Finding the share of Pb replaced by Hg that gives PbF2 (fluorite) a target lattice parameter a

The aim of this search is to find the share of Pb replaced by Hg at which the lattice parameter a of PbF2 (fluorite) reaches 5.8017 Å, within 0.0200 Å. Each run is an LDA calculation in GPAW 26.7.0. No run can be made at settings other than 0, 25, 50, 75 and 100 %.

The search starts at 25 %, where the result is 5.7086 Å. This is below the target, and a single run does not show which way to move, so a second run is made at 50 %. It gives 5.6196 Å. Since the value moved further from the target, the direction is reversed and the next run is at 0 %. The result is 5.8013 Å. This value matches 5.8017 Å within the tolerance, which ends the search.